Using PBE+D3(BJ) in CP2K, runs at several settings of the thickness of a film with (110) faces are made until the electron affinity of LiCl (rock salt) lies within 0.010 eV of 1.786 eV. The available settings are limited to 3.6, 5.4, 7.2 and 9 Å.

A first calculation at 3.6 Å gives 1.878 eV. With the extreme setting already giving too high a value, only settings in one direction are left to test. Next is 7.2 Å, with a result of 1.720 eV. With the target bracketed by the runs at 3.6 Å and 7.2 Å, the next setting is 5.4 Å, which gives 1.781 eV. This meets the target: 5.4 Å, with 1.781 eV.